We vary the biaxial strain in the (100) plane for CdSnO3 (Cm). The goal is a volume per atom of 13.00 Å³, within 0.02 Å³. The calculations use MACE-MPA-0 in MACE. The calculations can be done only at -1, 0, +1 and +2 %.

We begin with +1 %. This gives 13.31 Å³. Our value is too high. It is known that stretching a crystal usually gives it more volume. This points to 0 % as the next setting. With 0 %, the value is 13.15 Å³.

A linear estimate from the last two runs points to about −0.9 %. We take the nearest setting, −1 %. The result is 12.99 Å³. The result agrees with 13.00 Å³ within the tolerance. The search ends after three runs.

All runs just described are gathered in the table below. Read it from top to bottom to follow the order of the work.

```
strain (%)  volume per atom (Å³)
1                          13.31
0                          13.15
−1                         12.99
```